Objective: identify which of 11 crystals of space group P-6m2 that contain sulfur has a maximum zone-centre phonon frequency without LO shift of 271 cm⁻¹, within 7 cm⁻¹. The maximum zone-centre phonon frequency without LO shift is calculated for one candidate at a time with PBE+D3(BJ) in GPAW 26.7.0. Values of volume per atom for all candidates are available from earlier calculations and are given in the table.

| candidate | volume per atom (Å³) |
|---|---|
| MoSeS | 18.41 |
| GaTlS2 | 24.54 |
| PtSeS | 18.67 |
| Al2SeS | 22.97 |
| NbWS4 | 17.97 |
| WSnS4 | 19.47 |
| In2SeS | 27.50 |
| WSeS | 18.55 |
| GaS | 21.70 |
| Ga2SeS | 23.18 |
| WMo3S8 | 17.29 |

The choice is guided by earlier results for crystals of space group P-6m2 that contain sulfur: in these, the maximum zone-centre phonon frequency without LO shift is mostly lower where the volume per atom is larger.

1. Run 1, WSeS: 426 cm⁻¹.
2. Above target. Selecting a larger volume per atom: GaTlS2, volume per atom 24.54 Å³, result 332 cm⁻¹.
3. Since the value exceeds the target, the search moves to a larger volume per atom. In2SeS, at 27.50 Å³, gives 273 cm⁻¹.

The value lies within the tolerance around the target of 271 cm⁻¹, so this crystal is the one sought.